Goal: find the biaxial strain in the (0001) plane that brings the mean nearest-neighbour distance of CuAu2 (P-3m1) to 2.681 Å within 0.001 Å, using PBE calculations in Quantum ESPRESSO 7.5. Only the following settings can be run: -0.75, 0, +0.75 and +1.5 %.

At 0 % the result is 2.685 Å. The result lies above the target. To see which way the value moves, I made a second run at +0.75 %. It comes out at 2.681 Å. The result is within tolerance of the target, so no further runs are needed. Total: two runs.